Goal: find the biaxial strain in the (0001) plane that brings the in-plane stress of Se (P3_221) to -0.241 GPa, give or take 0.020 GPa. Method: r2SCAN+D3(BJ), code: GPAW. Only -1, -0.5, +0.5 and +1 % are available as settings for a run.

A first calculation at +1 % yields 0.196 GPa. The current result is too high. It helps to recall that more stretching needs more tensile stress. Following that, we moved to +0.5 %, with a result of 0.094 GPa. A straight line through the last two runs reaches the target at about -1.14 %. The nearest setting we can use is -1 %, and it gives -0.234 GPa. That meets the target: at -1 % the result is -0.234 GPa, after three runs in total.